Selecting, from crystals of space group P-43m that contain selenium, a crystal of given lattice parameter a

Which of 11 crystals of space group P-43m that contain selenium has a lattice parameter a of 6.1156 Å, within a tolerance of 0.0600 Å? To answer this, the lattice parameter a of individual candidates is calculated in turn with PBEsol in Quantum ESPRESSO 7.5.

The table below gives the mean atomic mass of the candidates, known before the search begins.

```
candidate   mean atomic mass (u)
RbHfCu3Se4                  85.6
Be4Se3S                     38.1
Mg3PbSe4                    74.5
Mg3ZnSe4                    56.8
Mg3CdSe4                    62.7
Be4Te3Se                    62.2
Be4SeS3                     26.4
Hg4Te3Se                   158.0
Mg3HgSe4                    73.7
TaNbTl6Se8                 133.2
Zn4Se3S                     66.3
```

Among crystals of space group P-43m that contain selenium, a higher mean atomic mass has generally been found to accompany a larger lattice parameter a in earlier results. The selection of candidates is guided accordingly.

The first candidate is TaNbTl6Se8, with a lattice parameter a of 7.7963 Å.

This value is too high, so a crystal with a lower mean atomic mass is considered next: Mg3ZnSe4, whose mean atomic mass is 56.8 u. It gives 5.8597 Å.

A linear estimate from the last two results puts the target near a mean atomic mass of 66.9 u. The closest remaining candidate is Zn4Se3S (66.3 u), which yields 5.5545 Å.

The result for Zn4Se3S moved away from the target, contrary to the rule of thumb, which shows that the mean atomic mass is not the only factor. Since the result falls short of the target, the next candidate is chosen with a higher mean atomic mass. This is RbHfCu3Se4, with a mean atomic mass of 85.6 u, and its calculation yields 6.2031 Å.

The straight line defined by the last two results reaches the target at a mean atomic mass of approximately 83.0 u. The next calculation is therefore made for Mg3PbSe4, whose mean atomic mass of 74.5 u is closest, and gives 6.1474 Å.

The deviation from the target lies within the tolerance. This crystal is accordingly the one sought, found after five runs.